The Debye temperature of crystals of three elements: a screening

Among 13 crystals of three elements, we look for one that reaches a Debye temperature of 437.0 K, within 10.0 K, calculating each candidate with PET-OMat-S in UPET 0.3.1.

We know the volume per atom of each candidate from earlier calculations, and the table shows these values.

| candidate | structure | volume per atom (Å³) |
|---|---|---|
| Hf4VN5 | R-3m | 11.154 |
| In6Sb5As | P-4m2 | 35.325 |
| ZrTa3Si4 | Pm | 15.895 |
| ZrGeN2 | P4/mmm | 12.249 |
| GeTeO4 | Cmmm | 12.284 |
| Ni2RhRu | P3m1 | 12.587 |
| FeCo2Ni | I-4m2 | 11.042 |
| In2SN | R-3m | 17.484 |
| Sn7TeSe6 | C2/m | 28.466 |
| Ge12SnPb3 | Pm | 28.088 |
| TlMo6Te8 | R-3 | 26.193 |
| Al2CoRh | C2/m | 13.355 |
| Lu2Ru3Si5 | Ibam | 16.012 |

Earlier results for crystals of three elements show that those with a larger volume per atom mostly have a lower Debye temperature, and this guides the choice of the next candidate.

The search starts with GeTeO4, whose Debye temperature comes out as 508.8 K.

Too high, so we pick a crystal with a larger volume per atom, namely In2SN at 17.484 Å³. It yields 325.2 K.

A linear estimate gives a volume per atom of about 14.318 Å³. Al2CoRh comes nearest among the remaining candidates, with 13.355 Å³, and its result is 430.1 K.

This crystal is therefore the one the search looks for.